Selection from crystals that contain bromine for a given volume per atom

Which of 12 crystals that contain bromine has a volume per atom of 17.459 Å³, within 0.900 Å³? Volume per atom is calculated one candidate at a time with PET-OMat-S+D3(BJ) in UPET. Each candidate with its known mean atomic mass:

| candidate | mean atomic mass (u) |
|---|---|
| In2IBr (C2/m) | 109.1 |
| TaPBr8 (P2/m) | 85.1 |
| CsPbBr3 (cubic perovskite) | 116.0 |
| Zr2BrN2Cl (R3m) | 54.3 |
| RbCaIBr2 (Pmma) | 82.5 |
| MgB2Br8 (P-3m1) | 62.3 |
| In2PBr (Pmn2_1) | 85.1 |
| Ti4BrN4Cl3 (Fmm2) | 36.1 |
| Mg2PBr (R3m) | 39.9 |
| SbBr3 (C2/m) | 90.4 |
| Cs3La3Si2Br4 (Cc) | 99.3 |
| CsRbAl2BrCl5 (Imm2) | 52.9 |

For crystals that contain bromine, earlier results link a higher mean atomic mass mostly to a larger volume per atom, which guides the next choice.

The first candidate, Cs3La3Si2Br4, gives 39.825 Å³.

To bring the result down, Ti4BrN4Cl3 was tried, having a lower mean atomic mass of 36.1 u. It gives 16.882 Å³.

It is within tolerance, so this is the crystal sought.